**A search over the pressure for a wanted lattice parameter c of Cd2HgSeS2 (P3m1)**

The aim of this experiment is to find the pressure at which Cd2HgSeS2 (P3m1) has a lattice parameter c of 20.765 Å, with a tolerance of 0.010 Å. The runs use PBE in Quantum ESPRESSO 7.5. Within this protocol, a run can be made at each of 0, 0.5, 1, 1.5 and 2 GPa, and at no setting outside this list.

Starting at 0 GPa, the result is 20.903 Å. The present result is too high, and pressure usually shortens the lattice parameters. This points to 1 GPa as the next setting. There the value comes out at 20.771 Å. This value satisfies the tolerance, so the protocol stops at this point.